Adjusting the biaxial strain in the (001) plane to reach a required mean nearest-neighbour distance of Ag2PdO2 (Immm)

For Ag2PdO2 (Immm), the biaxial strain in the (001) plane is sought at which the mean nearest-neighbour distance comes to 2.1424 Å (within 0.0020 Å). Calculations with MACE-MPA-0 in MACE were used for this. Apart from 0, +1.2, +2.4 and +3.6 %, no settings are accessible to the runs.

The initial run was done at 0 % and yields 2.1279 Å.

The value so far is too low. Since stretching a crystal usually moves its atoms apart, the next run uses +1.2 %, which gives 2.1410 Å.

The run at +1.2 % gives 2.1410 Å, which is within the tolerance. The search is therefore complete after two runs.